Target: a band gap of 0.33 eV for Li5BiO (F-43m), within 0.03 eV. To get there, the pressure is changed and each run is calculated in ABINIT with PBE+D3(BJ). All calculations start from structures relaxed with PBEsol. The available settings are 0, 2, 4 and 8 GPa, and no others can be run.

First run at 0 GPa: 0.17 eV.

First run used the outermost setting, and the value was too low. That leaves settings on one side only. Next: 4 GPa, which gives 0.52 eV.

Straight-line estimate: 1.8 GPa. The run at 2 GPa, nearest to it, yields 0.35 eV.

This meets the target of 0.33 eV. Search ends.